The substitution energy of point defects in crystals that contain oxygen: a targeted search

The target is a substitution energy of 10.06 eV, within 0.40 eV, among 11 point defects in crystals that contain oxygen. The substitution energy is obtained for one candidate at a time from HSE06 calculations in the unnamed code. The following table lists the change in volume per atom of the candidates, taken from earlier calculations.

\begin{tabular}{lrrr}
\hline
candidate & crystal structure & defect & change in volume (\%) \\
\hline
SrSiO3 & cubic perovskite & Ca-doped, cell of 40 atoms & -0.8 \\
NbO & Pm-3m & C-doped, cell of 24 atoms & 0.7 \\
La2MgHfO6 & P2\_1/c & N-doped, cell of 40 atoms & 0.5 \\
Ba3SnO & Pm-3m & Ge-doped, cell of 35 atoms & -0.7 \\
Sr4SnO6 & R-3c & Ga-doped, cell of 44 atoms & -0.9 \\
MgSiO3 & Pnma & Se-doped, cell of 40 atoms & 6.3 \\
ZrO2 & P4\_2/nmc & Au-doped, cell of 48 atoms & 2.1 \\
ScTaO4 & P2/c & Bi-doped, cell of 24 atoms & 1.8 \\
BiFeO3 & R3c & Au-doped, cell of 40 atoms & 2.0 \\
AlAgO2 & P6\_3/mmc & Co-doped, cell of 32 atoms & -0.2 \\
Nb2O5 & C2/c & V-doped, cell of 28 atoms & -1.5 \\
\hline
\end{tabular}

Among point defects in crystals that contain oxygen, a larger change in volume per atom has mostly gone with a higher substitution energy in earlier results, and the search makes use of this.

The first crystal calculated is Ge-doped Ba3SnO, with the result 0.75 eV.

This is too low, so a crystal with a larger change in volume per atom is taken next: Au-doped BiFeO3, whose change in volume per atom is 2.0 %. It gives 6.26 eV.

Since the value is too low, a candidate with a larger change in volume per atom follows, namely Au-doped ZrO2 with 2.1 %. The calculation gives 13.13 eV.

After three runs, no crystal satisfying the criterion has been found. The results obtained and the rule that directed the search indicate a change in volume per atom in the range from 2.0 % to 2.1 % for the wanted crystal. No candidate that has not yet been tried lies in this range. The nearest value recorded is 13.13 eV, for Au-doped ZrO2.